The task is to find, among 12 crystals of space group P1, one whose volume per atom equals 26.91 Å³ within 0.70 Å³. Each candidate is calculated in turn with VASP at the r2SCAN+D3(BJ) level.

For each candidate, the mean atomic mass is available in advance, as shown below.

```
candidate,mean atomic mass (u)
Se5S,71.2
AlIn3Se4,85.9
AlGaB10As2N10,20.6
H2SO3,13.7
ZrHfS4,66.3
In2TeSe,109.1
BiSbS4,76.5
P8Se11O,56.6
TeH2O3,29.6
Hf4Te3SeS4,108.7
GeSnSe2S2,68.9
GaB5AsN5,22.4
```

Among crystals of space group P1, those with a higher mean atomic mass have mostly been found to have a larger volume per atom as well. The choice is guided accordingly.

A first calculation is made for TeH2O3, giving 10.74 Å³.

As the value lies below the target, Hf4Te3SeS4 is selected, having a higher mean atomic mass of 108.7 u. It gives 26.21 Å³.

This is the crystal that was sought, and the search ends after two runs.